The target is a maximum zone-centre phonon frequency without LO shift of 526 cm⁻¹, within 30 cm⁻¹, among 10 crystals of space group Fmmm. Each candidate's maximum zone-centre phonon frequency without LO shift is calculated in turn with MACE-MPA-0 in MACE. Below is the mean atomic mass of each candidate, which is already known.

| candidate | mean atomic mass (u) |
|---|---|
| TaSbN2O | 69 |
| In2TeS | 97 |
| Al2TeSe | 65 |
| CsSnPbI5 | 137 |
| TiTaN2O | 55 |
| AlCuPt | 95 |
| NbW4 | 166 |
| NbMo2 | 95 |
| AgW2 | 159 |
| Hf2W | 180 |

For crystals of space group Fmmm, earlier results show a lower maximum zone-centre phonon frequency without LO shift mostly in those with a higher mean atomic mass. The search follows this.

The search begins with In2TeS, whose maximum zone-centre phonon frequency without LO shift is 305 cm⁻¹.

Too low. I moved to a lower mean atomic mass with Al2TeSe (65 u), which gives 366 cm⁻¹.

That is too low, so the next candidate has a lower mean atomic mass: TiTaN2O, at 55 u. It gives 979 cm⁻¹.

The search is done and did not find the crystal. Judging from the rule and the three runs made, it should have a mean atomic mass between 55 u and 65 u, and none of the candidates not yet tried lies between those values. Of what was computed, Al2TeSe came closest at 366 cm⁻¹.